This search runs through 15 films that contain lithium, one calculation at a time, until one has an ionisation energy of 2.85 eV, within 0.20 eV. All calculations use r2SCAN in VASP 6.6.1. The atomic positions and cell shapes come from an earlier relaxation with PBEsol, a different method from the one used for the values themselves. The table below gives the band gap for each candidate, taken from earlier calculations.

| candidate | crystal structure | film | band gap (eV) |
|---|---|---|---|
| NaLiAl2O4(010) | C2/m | 7.1 Å | 3.79 |
| Li9AgO5(311) | – | 14 Å, Ag at the surface | 1.26 |
| Li3Al3H2F10(110) | – | 9 Å, H at the surface | 6.34 |
| LiCrPBr(11-20) | P3m1 | 7.0 Å | 0.39 |
| LiBiTeSe(100) | Pmn2_1 | 6.7 Å | 0.71 |
| BaLiBi(11-20) | P-6m2 | 12.1 Å | 0.32 |
| NaLi9O5(311) | – | 14 Å, Na at the surface | 1.79 |
| Li3LaBi2(10-10) | P-3m1 | 16.2 Å | 0.32 |
| Li2CO3(001) | C2/c | 11.2 Å | 5.77 |
| Li2PdO2(010) | Immm | 7.6 Å | 1.37 |
| LiC(010) | Immm | 12.0 Å | 3.09 |
| LiBr(001) | – | 14 Å, Li at the surface | 5.84 |
| Li2ZrN2(10-11) | P-3m1 | 7.5 Å | 1.31 |
| NaLiS2(010) | C2/m | 11.4 Å | 1.41 |
| LiGaS2(11-20) | P3m1 | 15.2 Å | 1.86 |

The choice of candidates is guided by what earlier results show for films that contain lithium: a larger band gap usually comes with a higher ionisation energy.

1. Starting with Li2PdO2(010), we find an ionisation energy of 4.17 eV.
2. To bring the value down toward the target, we take BaLiBi(11-20), with a smaller band gap of 0.32 eV. Its result is 2.99 eV.

This is close enough to the target of 2.85 eV, so this crystal is the one the search was looking for, found after two runs.